Target for this search: a shear modulus of 45 GPa, within 1 GPa, among 9 crystals of space group Imm2 that contain phosphorus. The candidates are calculated one by one with PBEsol in the unnamed code.

The formation energy of each candidate is known from earlier calculations and is listed below.

```
candidate,formation energy (eV/atom)
AuSi2P3,-0.165
GaIn2P3,-0.264
Ga5As4P,-0.331
In5As4P,-0.195
Ga3AsP2,-0.374
In5AsP3N,-0.077
Nb2AsP,-0.925
In5Sb2P3,-0.124
Ga2InAsP2,-0.302
```

The choice is guided by a trend seen in earlier results for crystals of space group Imm2 that contain phosphorus: where the formation energy is higher, the shear modulus is mostly lower.

For In5AsP3N, the first candidate, the calculation gave 31 GPa.

Too low. Following the rule of thumb, In5As4P was chosen next for its lower formation energy of -0.195 eV/atom, and it gave 27 GPa.

The result for In5As4P moved away from the target, contrary to the rule of thumb. The formation energy is evidently not the sole factor. The search continues. As the value is too low, the search moved to a lower formation energy, choosing Ga3AsP2 (-0.374 eV/atom). The calculation gave 50 GPa.

The straight line through the two latest results met the target at a formation energy of about -0.335 eV/atom, and Ga5As4P, at -0.331 eV/atom, was the nearest candidate left. It gave 45 GPa.

This identifies the crystal in question, and no further candidates were examined.